Target elastic constant C13 search in crystals of space group I-4m2 that contain antimony

Using UPET 0.3.1 with PET-OMAD-S+D3(BJ), candidates from 9 crystals of space group I-4m2 that contain antimony are calculated one by one until one has an elastic constant C13 of 42.2 GPa within 0.6 GPa. Known values of the mean nearest-neighbour distance, from earlier calculations, for each candidate:

```
candidate	mean nearest-neighbour distance (Å)
In5SbAs2P2	2.590
Al5SbAs2P2	2.419
AlGa2Sb3	2.619
Ga4InSb3As2	2.541
Ga4InSb5	2.635
Al2InSbAs2	2.515
Al2InSb2As	2.580
Al2BSb2As	2.378
Al2GaSbAs2	2.478
```

The choice is guided by earlier results for crystals of space group I-4m2 that contain antimony: where the mean nearest-neighbour distance is larger, the elastic constant C13 is mostly lower.

The first candidate is Al5SbAs2P2, and its elastic constant C13 comes out as 58.7 GPa. Above target, so the search moves to a larger mean nearest-neighbour distance: Ga4InSb5 at 2.635 Å gives 41.6 GPa. Target reached: Ga4InSb5 gives 41.6 GPa, close enough to 42.2 GPa, after two runs in all.